## Biaxial strain in the (110) plane needed for a given volume per atom in Pb2SeS (P4/mmm)

For Pb2SeS (P4/mmm), the aim is to locate the biaxial strain in the (110) plane at which the volume per atom equals 25.2 Å³ within 0.1 Å³. The runs below were done with LDA in VASP. For this question the available runs cover -2.4, -1.2, 0, +1.2 and +2.4 % only.

A first calculation at 0 % returns 26.4 Å³. The value so far is too high, and since stretching a crystal usually gives it more volume, the next setting to try is -1.2 %, which gives 25.8 Å³.

Taking a straight line through the previous two runs, the target falls at about -2.4 %, and the closest setting that can be used, -2.4 %, produces 25.3 Å³. This meets the target of 25.2 Å³ within the tolerance, and the search is complete.